We are looking for a crystal among 11 crystals that contain bismuth whose shear modulus is 13.1 GPa, give or take 0.9 GPa. Each candidate is calculated separately with SevenNet-0 in SevenNet.

For each candidate, the formation energy is known from previous calculations:

| candidate | formation energy (eV/atom) |
|---|---|
| Y4NbBi2SbS14 (C2/m) | -1.0644 |
| La3In4BiO12 (Pm) | -2.2596 |
| NaBiTeSe (R3m) | -0.6578 |
| La4BiSb (I4mm) | -0.8338 |
| HfPtBi (I4mm) | -0.5524 |
| AlIn4BiP4 (Cm) | -0.1876 |
| Bi2SeO2 (I4/mmm) | -1.0210 |
| In4BiAs3 (P-43m) | -0.1427 |
| Bi4PIO4 (C2/m) | -0.8653 |
| ScTiBi2O6 (R3) | -2.2453 |
| AlIn2Bi3 (P3m1) | 0.0393 |

Within crystals that contain bismuth, earlier results link the two properties. Crystals with a higher formation energy mostly have a lower shear modulus, and we pick the next candidate with this in mind. The search begins with La4BiSb. Its shear modulus is 14.7 GPa. Since the result is too high, the next candidate should have a higher formation energy. We take NaBiTeSe (-0.6578 eV/atom) and get 12.7 GPa. NaBiTeSe meets the target with 12.7 GPa, after two runs.